The aim is to find the biaxial strain in the (001) plane at which the mean nearest-neighbour distance of TaMnAlRu (F-43m) reaches 2.593 Å, within 0.001 Å. Calculations with LDA in GPAW 26.7.0 are used to answer this. The choice is limited to -1.5, -1, -0.5 and 0 %, because runs were possible only at these settings.

At -0.5 %, the first calculation gives 2.588 Å.

Up to this point the value was too low. It is known that stretching a crystal usually moves its atoms apart, so the search moved to 0 % and obtained 2.593 Å.

The result lies close enough to 2.593 Å to count as a match, and the search stopped here.